# A wanted density for SnBi (I-4m2): finding the right biaxial strain in the (100) plane

At which biaxial strain in the (100) plane does the density of SnBi (I-4m2) come to 8.702 g/cm³, within 0.010 g/cm³? This is found out here by a series of calculations with r2SCAN, carried out in the unnamed code. It should be kept in mind that runs are possible at 0, +1.2, +2.4 and +3.6 % and at no other settings.

At 0 %, the first run gives 8.800 g/cm³.

A value that is too high has been obtained. As stretching a crystal usually lowers its density, the next run is made at +1.2 %. This run yields 8.705 g/cm³. The difference from the target, 8.702 g/cm³, is now within the tolerance, so the search can be ended.